### Search among crystals with the zinc-blende structure for a crystal with a specified band gap

Among 8 crystals with the zinc-blende structure, the aim was to find one with a band gap of 1.710 eV within 0.070 eV. The band gap was calculated for one candidate at a time with WC in FLEUR. Prior to these calculations, the structures were relaxed with PBEsol.

For all candidates, the mean atomic mass had been determined previously. The values are listed below.

```
candidate  mean atomic mass (u)
TaC                       96.48
HgSe                     139.78
PtGe                     133.86
BiAs                     141.95
TiC                       29.94
BeTe                      68.31
CuI                       95.22
GaN                       41.87
```

Earlier results for crystals with the zinc-blende structure showed that those with a higher mean atomic mass mostly had a smaller band gap. This guided the choice of candidates.

For CuI, the first crystal calculated, the result was 1.142 eV.

The result was too low, so a crystal with a lower mean atomic mass was chosen next: GaN, with a mean atomic mass of 41.87 u. It gave 1.695 eV.

This crystal was therefore the one sought, and the search ended.